At which biaxial strain in the (010) plane does the maximum zone-centre phonon frequency without LO shift of TaNbP2 (Imm2) reach 374 cm⁻¹, within 1 cm⁻¹? We answer this with calculations using PET-MAD-S 1.6 in UPET. Only the settings -3, -2, -1 and 0 % can be used for the runs, so we have to pick from this list.

At 0 %, the first calculation gives 367 cm⁻¹. Here is what we know so far: the first run used the end of the range, and its value is too low. The remaining settings all lie on one side of it. Trying −2 % next, we get 380 cm⁻¹. A straight line through the last two runs reaches the target at about −1.1 %. The nearest setting available is −1 %, and it gives 374 cm⁻¹. This result is within the tolerance, and we are done after three runs.